# Finding the strain along [110] under uniaxial stress that gives MgSe (rock salt) the wanted phonon-limited electron mobility at 300 K

We want to find the strain along [110] under uniaxial stress at which MgSe (rock salt) has a phonon-limited electron mobility at 300 K of 141 cm²/(V s), within 1 cm²/(V s). The runs are done with PBEsol in Quantum ESPRESSO 7.5. For the mobility, the bands were fitted to HSE06 in VASP, and the electron–phonon couplings come from a GGA in Quantum ESPRESSO. Keep in mind that calculations are available only at -1.5, 0, +1.5 and +3 %, so the answer has to be one of these settings.

At 0 %, the first calculation yields 147 cm²/(V s). Too high. To learn which direction helps, we make a second run at +1.5 % and obtain 140 cm²/(V s).

That is within the tolerance, which ends the search after two runs. An interpolation between the calculated points puts the exact value of 141 cm²/(V s) at roughly +1.29 %.